This section records a search for the biaxial strain in the (0001) plane that brings the minimum direct gap of Al3GaO6 (R-3) to 4.55 eV, with a tolerance of 0.04 eV. All runs use PBEsol in FLEUR. All crystal structures were relaxed beforehand with PBE. Calculations are available only at the following settings: -1, 0, +1 and +2 %.

The search begins at +1 %, which gives 4.25 eV. Too low so far. To find out which way to move, a second run is made at +2 %, and it yields 3.98 eV. On a straight line through the two latest runs, the target falls at about -0.1 %. At 0 %, the nearest setting, the value is 4.54 eV. As this falls within the tolerance, the search is complete.